We want the strain along [0001] under uniaxial stress at which AlB2AsP2 (P3m1) has a minimum direct gap of 2.39 eV, to within 0.01 eV, and we find it with G0W0@PBE calculations in ABINIT. The structures themselves were not relaxed in these calculations. That step had been done earlier with PBE. Runs are possible at -1.2, 0, +1.2 and +2.4 %, and at no other settings.

The search opens at 0 %, with a result of 2.34 eV. It is too low so far, but one run alone cannot tell us which way to move. A second run at −1.2 % gives 2.29 eV. A linear estimate from the last two runs points to about +1.2 %. The nearest setting we can use is +1.2 %, and it gives 2.39 eV. This is close enough to the target of 2.39 eV, and the search stops.